Using BLYP in SIESTA 5.4.2, I searched for the pressure at which the calculated lattice parameter c of InCuH2O2 (P-4m2) equals 2.82 Å to within 0.01 Å. Calculations can be carried out only at the following settings: 0, 2, 4, 6 and 8 GPa.

The initial calculation at 2 GPa resulted in 2.86 Å. Given that pressure usually shortens the lattice parameters, and that the value so far was too high, the appropriate next setting was 6 GPa. At this setting I found 2.80 Å. A straight line through the last two runs reaches the target at about 4.7 GPa. The nearest available setting is 4 GPa, which gave 2.82 Å. With this value inside the tolerance, I stopped the search after three runs in total.